# A target elastic constant C11 among crystals of space group I-4

Using PET-MAD-S 1.6 in UPET, the elastic constant C11 is calculated candidate by candidate until one of the 9 crystals of space group I-4 comes within 10.00 GPa of 90.27 GPa.

Earlier calculations give the mean nearest-neighbour distance for every candidate, as listed here.

```json
[
  {"candidate": "ZnCdCl4", "mean nearest-neighbour distance (Å)": 2.308},
  {"candidate": "Mg2SiSnN4", "mean nearest-neighbour distance (Å)": 1.885},
  {"candidate": "LiAl2AgSe4", "mean nearest-neighbour distance (Å)": 2.451},
  {"candidate": "ZrSi4C5", "mean nearest-neighbour distance (Å)": 1.913},
  {"candidate": "Cu2HgSnTe4", "mean nearest-neighbour distance (Å)": 2.640},
  {"candidate": "ZrHfGe2O8", "mean nearest-neighbour distance (Å)": 1.832},
  {"candidate": "AlInCdTe4", "mean nearest-neighbour distance (Å)": 2.693},
  {"candidate": "ZnBeSn2As4", "mean nearest-neighbour distance (Å)": 2.392},
  {"candidate": "La4ZnHgSe8", "mean nearest-neighbour distance (Å)": 2.721}
]
```

For crystals of space group I-4, earlier results suggest that the elastic constant C11 is mostly lower where the mean nearest-neighbour distance is larger. Candidates are chosen with this in mind.

1. The first candidate is Cu2HgSnTe4, and its elastic constant C11 comes out as 60.19 GPa.
2. That is too low, so a crystal with a smaller mean nearest-neighbour distance comes next: LiAl2AgSe4, with 2.451 Å. It gives 63.63 GPa.
3. With the result too low, ZnBeSn2As4 follows, having a smaller mean nearest-neighbour distance of 2.392 Å. It gives 94.55 GPa.

The search ends here, since this crystal meets the target of 90.27 GPa.